Finding the thickness of a film with (100) faces that gives GeO2 (rutile) a chosen minimum direct gap

This section searches for the thickness of a film with (100) faces that brings the minimum direct gap of GeO2 (rutile) to 1.74 eV, to within 0.04 eV, using PBE calculations in CP2K. For this question the available settings are 4.4, 6.6, 8.9 and 11.1 Å. No other values can be computed.

The first run, at 11.1 Å, gives 1.56 eV.

The first run used a setting at one end of the available range, and its result was too low. Only settings on one side of it remain, so the next run uses 8.9 Å, which gives 1.73 eV.

This is within the tolerance of the target, so the search ends after two runs.